The task was to find which of 14 crystals of three elements has a density of 9.2 g/cm³, within 0.2 g/cm³. The density was calculated for one candidate at a time with LDA in SIESTA. Known values of the mean atomic mass for the candidates are tabulated below.

```
candidate         structure  mean atomic mass (u)
Ga2TeSe                 R3m                 86.50
Mg10GeBi                 C2                 43.72
Al2RhIr              P4/mmm                 87.27
FeNiPt                 P3m1                103.21
BaTl2O2                R-3m                115.62
Bi8TeSe3               P3m1                169.70
SnSeS                  C2/m                 76.58
Zn3SbP                 Pmm2                 69.77
ZnGeN2               Pna2_1                 41.51
MnCoB2                I-4m2                 33.87
MgZn2O3                Imm2                 33.84
AgSn2As2               R-3m                 99.03
LiSbTe2                  C2                 95.97
BaWO3      cubic perovskite                 73.83
```

The candidates were ordered using a trend found in earlier results for crystals of three elements: those with a higher mean atomic mass mostly had a higher density.

The initial candidate, MnCoB2, yielded a density of 7.3 g/cm³.

With the result too low, the search moved to a higher mean atomic mass: Zn3SbP (69.77 u), which gave 5.8 g/cm³.

With Zn3SbP, the value moved away from the target even though the mean atomic mass suggested otherwise. The search continued with this in mind. Since the value fell short of the target, BaTl2O2 was chosen for its higher mean atomic mass of 115.62 u. The result was 9.1 g/cm³.

The requirement was met, and no further crystals were examined.